For 10 crystals that contain oxygen, the aim is to find one with an effective electron mass of 0.872 mₑ (tolerance 0.020 mₑ). The effective electron mass was obtained one candidate at a time, using PBE in VASP 6.6.1.

Earlier calculations provide minimum direct gap for all candidates, as summarised below.

```json
[
  {"candidate": "MgRh2O4 (spinel)", "minimum direct gap (eV)": 1.08},
  {"candidate": "Sr3MgNb2O9 (P-3m1)", "minimum direct gap (eV)": 2.99},
  {"candidate": "YTaPb2O6 (Amm2)", "minimum direct gap (eV)": 3.16},
  {"candidate": "Zr3HfO8 (C2/m)", "minimum direct gap (eV)": 3.61},
  {"candidate": "ZrSn3O8 (P2)", "minimum direct gap (eV)": 2.18},
  {"candidate": "CaZnCd2O4 (P3m1)", "minimum direct gap (eV)": 0.63},
  {"candidate": "Al5InWO12 (P1)", "minimum direct gap (eV)": 3.01},
  {"candidate": "ZrGeSn2O8 (Cmm2)", "minimum direct gap (eV)": 1.59},
  {"candidate": "ScBiSO2 (I4mm)", "minimum direct gap (eV)": 2.21},
  {"candidate": "Cd2ClOF (Cmme)", "minimum direct gap (eV)": 0.94}
]
```

The choice was guided by a trend seen in earlier results for crystals that contain oxygen: a larger minimum direct gap mostly comes with a larger effective electron mass. The first candidate is ZrGeSn2O8, for which an effective electron mass of 0.282 mₑ is obtained. The value is too low. A candidate with a larger minimum direct gap, ScBiSO2 at 2.21 eV, was calculated next and yields 0.492 mₑ. From a straight line through the two most recent results, a minimum direct gap of about 3.33 eV is expected to meet the target. YTaPb2O6, with 3.16 eV, is nearest among those left and yields 0.456 mₑ. Against expectation from minimum direct gap, the result for YTaPb2O6 is further off. Thus minimum direct gap is not all that counts, and the search proceeds. To bring the result up, Zr3HfO8 was tried, having a larger minimum direct gap of 3.61 eV. It gives 0.865 mₑ. This crystal is thus the one that was sought, found after four runs.